The target is an ionisation energy of 4.80 eV, with a tolerance of 0.10 eV. There are 13 films that contain silicon to choose from. Each ionisation energy comes from a PBE+D3 calculation in CP2K 2026.2. The crystal structures were relaxed with PBE before these calculations. The table below lists the band gap of each candidate. These values come from earlier calculations.

| candidate | crystal structure | film | band gap (eV) |
|---|---|---|---|
| SiCO4(010) | Cc | 11.7 Å | 3.01 |
| ZnSiAsP(11-20) | R3m | 3.9 Å | 0.50 |
| SnSiO4(100) | P-42_1m | 6.8 Å | 1.91 |
| SiGeO4(001) | P2_1/c | 4.7 Å | 4.01 |
| SiO2(001) | – | 9 Å, O at the surface | 3.51 |
| Si5Se2O8(001) | – | 9 Å, Se at the surface | 2.37 |
| Si2GeC(110) | Pmc2_1 | 15.1 Å | 0.65 |
| Si3N4(0001) | P6_3/m | 7.3 Å | 1.91 |
| Si5S2O8(001) | – | 9 Å, S at the surface | 2.83 |
| Li4SiGeS6(010) | Cm | 11.8 Å | 2.41 |
| SrAl2Si2(10-11) | P-3m1 | 6.5 Å | 0.23 |
| Si2CN4(100) | Aea2 | 13.8 Å | 3.72 |
| SiC(10-10) | wurtzite | 13.4 Å, H-capped | 2.73 |

Candidates are chosen with one trend in mind. In earlier results for films that contain silicon, those with a larger band gap mostly show a higher ionisation energy.

For Si5Se2O8(001), the first candidate, the ionisation energy is 6.43 eV. The value exceeds the target. The search moves to a smaller band gap. Si2GeC(110) has 0.65 eV and gives 4.87 eV. This crystal is the one that was searched for.